**Choosing the biaxial strain in the (0001) plane for MoN (P6_3mc) to reach a set density**

Which biaxial strain in the (0001) plane gives MoN (P6_3mc) a density of 8.883 g/cm³, within 0.010 g/cm³? To find out, we ran PBE calculations in VASP 6.6.1 at several settings. Only the settings -1, -0.5, 0, +0.5 and +1 % were available for the runs.

Starting at 0 %, we obtain 9.009 g/cm³. With the value too high, the choice of the next setting follows from the fact that stretching a crystal usually lowers its density. Accordingly, +0.5 % is tried next, and it yields 8.947 g/cm³.

Based on a linear estimate through the last two runs, the target should lie at about +1.02 %. At +1 %, the nearest available setting, the result is 8.886 g/cm³. The search is therefore complete after three runs.